The aim is to find, among 11 crystals of space group Pm, one with a mean nearest-neighbour distance of 1.7805 Å within 0.0300 Å. Candidates are calculated one at a time with PBEsol in VASP 6.6.1.

The table below gives the known mean atomic mass of every candidate.

| candidate | mean atomic mass (u) |
|---|---|
| AlGa2N3 | 34.74 |
| Hf2WSiO8 | 58.07 |
| NiPdIr2Si2Ge2 | 93.87 |
| Al2Ga2SbN3 | 44.65 |
| Ti3SiO8 | 24.97 |
| ZrHf3Si2Ge2 | 103.52 |
| Si5SnN8 | 26.51 |
| MnAl5Co2AuPt | 69.98 |
| HfTi2TaSi8 | 56.65 |
| AlIn2Sb3 | 103.65 |
| Pt4Te2Se3S3 | 114.05 |

The choice is guided by earlier results for crystals of space group Pm: in these, a higher mean atomic mass mostly accompanies a larger mean nearest-neighbour distance.

The search begins with AlGa2N3. Its mean nearest-neighbour distance is calculated as 1.9134 Å.

The result exceeds the target, so the search turns to a lower mean atomic mass. With Ti3SiO8, whose mean atomic mass is 24.97 u, the value is 1.7692 Å.

The crystal therefore meets the requirement, and the search stops after two runs.